# The thickness of a film with (100) faces at which SrClF (P4/nmm) reaches a given electron affinity

The task here is to find the thickness of a film with (100) faces at which the electron affinity of SrClF (P4/nmm) comes to 2.09 eV, within 0.03 eV. We answer it by calculation with PBE in GPAW. Calculations are available only at the following settings: 4.2, 6.2, 8.3 and 10.4 Å.

The search starts at 8.3 Å, where the calculation gives 1.52 eV.
Since the value is too low and a single run gives no direction, a further run follows at 10.4 Å. It gives 1.44 eV.
The result moved away from the target, so the next run lies on the opposite side, at 6.2 Å. It gives 1.81 eV.
Continuing in the same direction to 4.2 Å, since the last step fell short, we find 2.11 eV.
The target of 2.09 eV is thus met within the tolerance, and the search ends.